# Searching crystals that contain rubidium for a target band gap

The aim is to find, among 12 crystals that contain rubidium, one with a band gap of 4.293 eV (tolerance 0.200 eV). Each candidate is calculated in turn with WC in SIESTA 5.4.2.

The volume per atom of each candidate is known from earlier calculations and listed below.

| candidate | volume per atom (Å³) |
|---|---|
| RbYS2 (R-3m) | 26.600 |
| RbYO2 (R-3m) | 16.785 |
| RbSnI3 (cubic perovskite) | 47.397 |
| RbLaSe2 (R-3m) | 33.264 |
| RbBiO2 (R-3m) | 18.458 |
| Rb2KScF6 (Fm-3m) | 18.273 |
| CsRbH2 (P4/mmm) | 28.763 |
| CsRbBi2F8 (P2/m) | 18.504 |
| RbBiTe2 (P6_3/mmc) | 38.073 |
| RbLaO2 (R-3m) | 19.212 |
| RbLaSn2S6 (P4/mmm) | 25.318 |
| RbNaBi2F8 (P2/m) | 16.504 |

Among crystals that contain rubidium, a larger volume per atom has mostly gone with a smaller band gap in earlier results. The choice follows this.

Starting with RbYO2, the band gap comes out as 3.580 eV.

Since the value is too low, we pick RbNaBi2F8 with its smaller volume per atom (16.504 Å³) and obtain 4.314 eV.

That matches 4.293 eV within tolerance, and this crystal is the one looked for, found after two runs.